We seek, among 9 crystals of space group Pmn2_1, a crystal with a volume per atom of 10.25 Å³ to within 0.60 Å³. Each candidate is calculated in turn with PBE, using VASP 6.6.1. Each candidate's mean atomic mass is known beforehand, as the following table shows.

| candidate | mean atomic mass (u) |
|---|---|
| GaInAsP | 73 |
| In2SbP | 96 |
| V2CoRuSi2 | 53 |
| Ni3O2F4 | 32 |
| HfGeO4 | 53 |
| SrCaH4 | 22 |
| NiAuSi2 | 78 |
| ScVGe2 | 60 |
| TiCo2NiSi2 | 47 |

Earlier results for crystals of space group Pmn2_1 show that those with a higher mean atomic mass mostly have a larger volume per atom as well, and this guides the choice among the candidates.

The search starts with V2CoRuSi2, and the result is 12.94 Å³. Since the result exceeds the target, we turn to a lower mean atomic mass and take TiCo2NiSi2, with 47 u, which gives 12.16 Å³. The last two results, read as a straight line, place the target at a mean atomic mass of about 32 u. This points to Ni3O2F4, the nearest of the remaining candidates at 32 u, which gives 10.43 Å³. That agrees with 10.25 Å³ within the tolerance, so this crystal is the one we were looking for.